Which strain along [11-20] under uniaxial stress gives HfSe2 (CdI2 type) a density of 7.520 g/cm³, within 0.008 g/cm³? To find out, we ran rev-vdW-DF2 calculations in VASP at several settings. Only the settings -2.4, -1.6, -0.8 and 0 % were available for the runs.

The first run, at 0 %, gives 7.500 g/cm³.

With the value too low, the choice of the next setting follows from the fact that stretching a crystal usually lowers its density. Accordingly, −1.6 % is tried next, and it yields 7.578 g/cm³.

Since the results at −1.6 % and 0 % bracket the target, we try −0.8 %, which lies in between, and obtain 7.538 g/cm³.

No available setting meets the tolerance. The neighbouring settings −0.8 % and 0 % give results on either side of the target of 7.520 g/cm³, but neither is close enough. The closer of the two is −0.8 %, at 7.538 g/cm³. A straight line between the two results reaches the target at about −0.42 %.